My aim was to find a crystal among 11 crystals of space group Amm2 with a mean nearest-neighbour distance of 1.806 Å, allowing a deviation of 0.007 Å. Each candidate was calculated separately with SevenNet-0+D3(BJ) in SevenNet. Since the mean atomic mass was already available for all candidates, I collected it in this table.

```
candidate,mean atomic mass (u)
KLaSn2O6,51.1
Hf2SnPbO6,77.9
SrHf2SnO6,65.9
Sr2ZrHfO6,54.1
BaSrTi2O6,41.7
Li8SiGeO8,15.8
SrTiO3,36.7
BaSrZr2O6,50.3
Zr3HfO8,48.3
BaSrHf2O6,67.8
KScHf2O6,53.7
```

For crystals of space group Amm2, earlier results suggest that the mean nearest-neighbour distance is mostly larger when the mean atomic mass is higher. I used this rule to pick candidates.

My first calculation was for SrTiO3, with a result of 2.094 Å.

Because the result was too high, I looked for a lower mean atomic mass and chose Li8SiGeO8 at 15.8 u. I got 1.808 Å.

So this is the crystal I was searching for, and I stopped at this point.